The aim is to find a crystal among 8 elemental crystals whose transverse speed of sound is 1.875 km/s, accurate to 0.070 km/s. Candidates are run one at a time with SCAN in VASP.

The table below lists the mean nearest-neighbour distance for each candidate, taken from earlier calculations.

```
candidate,structure,mean nearest-neighbour distance (Å)
Si,diamond,2.3491
Pd,fcc,2.7532
W,bcc,2.7306
Cu,fcc,2.5165
Ag,fcc,2.8829
Ta,bcc,2.8335
Al,fcc,2.8316
Mo,bcc,2.7263
```

For elemental crystals, previous results suggest that the transverse speed of sound is usually lower when the mean nearest-neighbour distance is larger. This steers the search.

The first candidate is W, and its transverse speed of sound comes out as 2.853 km/s.

The result is too high. Choosing a larger mean nearest-neighbour distance, we take Ag, whose mean nearest-neighbour distance is 2.8829 Å, and get 1.737 km/s.

The linear estimate from the last two results is a mean nearest-neighbour distance of about 2.8641 Å. The closest remaining candidate is Ta, at 2.8335 Å, which gives 1.869 km/s.

The result meets the target of 1.875 km/s, so this is the crystal we wanted.